To find the pressure at which CoSbS (Pmn2_1) has a lattice parameter b of 4.7726 Å (within 0.0050 Å), calculations were run with PET-OMat-S using UPET 0.3.1. The data set contains runs for 0, 2.5, 5 and 7.5 GPa, and for no other settings.

The search starts at 0 GPa, where the result is 4.8356 Å.

We know that pressure usually shortens the lattice parameters. With the value so far too high, the next run is placed at 5 GPa. It gives 4.7694 Å.

The target is met at 5 GPa, with a result of 4.7694 Å. This took two runs.

An interpolation between the runs puts the setting for exactly 4.7726 Å at about 4.76 GPa.